**Adjustment of pressure to reach a chosen band gap for HfO2 (P4_2/nmc)**

Calculations with PBEsol in FLEUR serve to establish the pressure at which HfO2 (P4_2/nmc) attains a band gap of 4.572 eV, within 0.001 eV. Structural relaxation preceded the calculations and was carried out with PBE. The available runs are restricted to the settings 0, 2.5, 5, 7.5 and 10 GPa.

The initial run is made at 10 GPa and gives 4.485 eV. Because the initial run was made at the extreme setting and its value was too low, the search could continue in one direction only. At 7.5 GPa the value is 4.515 eV. A linear estimate from the last two runs places the target near 2.7 GPa. The closest setting available, 2.5 GPa, yields 4.570 eV. The last step brought the result closer without reaching the target. A further step to 0 GPa gives 4.573 eV. The value is within the tolerance of the target, so the search stops here, after four runs in total.